The density of YNbO4 (P2_1) should reach 5.79 g/cm³, within 0.01 g/cm³. The biaxial strain in the (001) plane needed for this is found from r2SCAN calculations in VASP 6.6.1. Calculations are available only at the following settings: -3, -2, -1 and 0 %.

The search begins at 0 %, with a result of 5.68 g/cm³.

It is known that stretching a crystal usually lowers its density. As the value is too low, the search moves to -2 % and obtains 5.81 g/cm³.

The runs at -2 % and 0 % lie on either side of the target. At -1 %, in between, the value is 5.75 g/cm³.

Between the adjacent settings -2 % and -1 % the result passes through 5.79 g/cm³, but neither setting gives a value within the tolerance. The best available choice is -2 %, at 5.81 g/cm³. The target would be reached at about -1.7 % on a straight line between the two results.